Task: which of 10 crystals of space group Imm2 has a longitudinal speed of sound of 7.6 km/s, within 0.1 km/s? We calculate the longitudinal speed of sound with PBE in CP2K, one candidate at a time. The table below shows the mean nearest-neighbour distance for each candidate. These values come from earlier calculations.

| candidate | mean nearest-neighbour distance (Å) |
|---|---|
| Ga2InSbP2 | 2.4775 |
| GaIn2Sb2As | 2.6657 |
| TaNbN2 | 2.2209 |
| Al2GaAsP2 | 2.4023 |
| Al2GaSb2As | 2.5658 |
| TiMoN2 | 2.1630 |
| AlGaInN3 | 1.9877 |
| Si3GeSn2 | 2.5282 |
| SiGe | 2.3991 |
| Al3SbAs2 | 2.5198 |

We use a trend from earlier results. In crystals of space group Imm2, a larger mean nearest-neighbour distance usually comes with a lower longitudinal speed of sound. First we calculate Al2GaSb2As. Its longitudinal speed of sound is 4.7 km/s. The result is too low. Next comes a crystal with a smaller mean nearest-neighbour distance. We take TaNbN2 (2.2209 Å) and get 7.5 km/s. So this crystal is the one we wanted. We stop.